## Matching a wanted band gap within crystals of four elements

Among 10 crystals of four elements, we are looking for a band gap of 3.7 eV, within 0.1 eV, calculating one candidate after another with r2SCAN in Quantum ESPRESSO. The crystal structures were relaxed beforehand with PBEsol.

The table gives the known mean atomic mass of each candidate.

| candidate | mean atomic mass (u) |
|---|---|
| K4AgAuP2 (C2/m) | 65.4 |
| YSc3B2N6 (Cm) | 27.5 |
| Y2ScAlO6 (P-6m2) | 34.6 |
| ZrHfNbN3 (P3m1) | 67.4 |
| ZnCd2CuO4 (P3m1) | 52.2 |
| FeCoNiPd (Pmmm) | 70.0 |
| TaNbCrN3 (P3m1) | 61.3 |
| Ba2CaB2O6 (C2/m) | 39.3 |
| Ba2SrTi3O9 (Cmm2) | 43.3 |
| Ba2HfTiO6 (P4/mmm) | 59.7 |

Among crystals of four elements, a higher mean atomic mass has mostly gone with a smaller band gap in earlier results, so that is our guide here.

We began with FeCoNiPd, whose band gap comes out at 0.0 eV. Since we fell short, the next candidate is Y2ScAlO6, whose mean atomic mass is lower at 34.6 u. It comes out at 3.7 eV. This crystal meets the target of 3.7 eV, which completes the search.